This search looked for a band gap of 0.642 eV, within 0.090 eV, among 14 crystals that contain gallium. The band gap was computed candidate by candidate with PBE in FLEUR MaX-R8.1. The crystal structures had been relaxed with PBEsol before these calculations.

For all candidates, the mean atomic mass was known beforehand:

```json
[
  {"candidate": "GaBPN", "structure": "P3m1", "mean atomic mass (u)": 31},
  {"candidate": "AlGa2N3", "structure": "Imm2", "mean atomic mass (u)": 35},
  {"candidate": "Ga4InSb3As2", "structure": "I-4m2", "mean atomic mass (u)": 91},
  {"candidate": "AlGaInSb3", "structure": "P3m1", "mean atomic mass (u)": 96},
  {"candidate": "Ta2GaC", "structure": "P6_3/mmc", "mean atomic mass (u)": 111},
  {"candidate": "GaIn2P3", "structure": "P3m1", "mean atomic mass (u)": 65},
  {"candidate": "GaIn3N4", "structure": "P3m1", "mean atomic mass (u)": 59},
  {"candidate": "ScGa2InN4", "structure": "Imma", "mean atomic mass (u)": 44},
  {"candidate": "GaIn3Sb2As2", "structure": "Pmm2", "mean atomic mass (u)": 101},
  {"candidate": "Sc3GaN4", "structure": "P4/mmm", "mean atomic mass (u)": 33},
  {"candidate": "AlGa2Sb3", "structure": "I-4m2", "mean atomic mass (u)": 89},
  {"candidate": "Y2ScGaN4", "structure": "R-3m", "mean atomic mass (u)": 44},
  {"candidate": "GaIn2P3", "structure": "I-4m2", "mean atomic mass (u)": 65},
  {"candidate": "Sc2GaInO6", "structure": "P-3m1", "mean atomic mass (u)": 37}
]
```

The choice of candidates followed a trend seen in earlier results for crystals that contain gallium: where the mean atomic mass was higher, the band gap was mostly smaller. Candidate 1, AlGaInSb3, gave a band gap of 0.000 eV. Below target, so the search moved to a lower mean atomic mass: GaIn2P3 (P3m1) (65 u) gave 0.614 eV. The match was found here, after two runs.